Which of 11 crystals of space group P3m1 has an elastic constant C11 of 125 GPa, within 3 GPa? The elastic constant C11 is calculated with PET-MAD-S 1.6+D3(BJ) in UPET 0.3.1, one candidate at a time.

The table gives the volume per atom of every candidate from earlier calculations.

```
candidate   volume per atom (Å³)
Zr2HfSe3S3                 23.90
PTeI                       29.62
CuBiPCl                    25.51
Ga2In2SeS3                 24.54
MgGeN2                     11.80
CuBiAsCl                   26.78
Zr4SeS7                    23.05
Ga3InTe4                   31.44
Sb2Te2S                    29.64
CuBiSbCl                   29.22
Ca2BrCl3                   28.62
```

For crystals of space group P3m1, earlier results link a larger volume per atom to a lower elastic constant C11 in most cases. The choice follows this rule.

For Zr4SeS7, the first candidate, the elastic constant C11 is 136 GPa. The value lies above the target, so Zr2HfSe3S3 is chosen for its larger volume per atom, 23.90 Å³. It yields 127 GPa. This meets the target within the tolerance, so the search ends here with this crystal.